The task is to determine the pressure that brings the density of NiSi2 (fluorite) to 5.29 g/cm³ ± 0.03 g/cm³, by calculations with r2SCAN in the unnamed plane-wave code. Only the settings 0, 5, 10, 15 and 20 GPa can be computed.

The search begins at 0 GPa, which gives 4.88 g/cm³. It is established that pressure raises the density. With the value so far too low, the search continues at 10 GPa. The result is 5.15 g/cm³. A linear estimate from the last two results puts the target near 15.2 GPa. The closest setting available, 15 GPa, gives 5.27 g/cm³. This meets the tolerance. The search is complete.